# Target volume per atom of LiFePO4 (R-3) and the corresponding biaxial strain in the (0001) plane

The aim is to establish, by PET-OMat-S calculations in UPET, the biaxial strain in the (0001) plane at which the volume per atom of LiFePO4 (R-3) equals 12.390 Å³ to within 0.040 Å³. For this study, calculations are possible at 0, +1.5, +3 and +4.5 % and at no other setting.

At +4.5 % the result is 12.643 Å³. The value so far is too high. Since stretching a crystal usually gives it more volume, the next setting is +3 %, on the side this indicates. It gives 12.398 Å³. That is close enough to the target, and the search stops at this point.